## The minimum direct gap of AlAs (zinc blende) as a function of strain along [001] under uniaxial stress

For AlAs (zinc blende), we seek the strain along [001] under uniaxial stress that brings the minimum direct gap to 2.55 eV, allowing a deviation of 0.02 eV. The values come from VASP 6.6.1 calculations with LAK. Calculations are available at 0, +1.5, +3 and +4.5 % and at no other settings.

A first calculation is made at 0 % and returns 2.87 eV. Too high a value from the first run, made at the end of the available range, leaves only one direction open. The next run therefore uses +3 % and gives 2.67 eV. A straight line through the last two runs reaches the target at about +4.8 %. The nearest available setting is +4.5 %, which gives 2.56 eV. That is close enough to the target of 2.55 eV, so no further run is needed.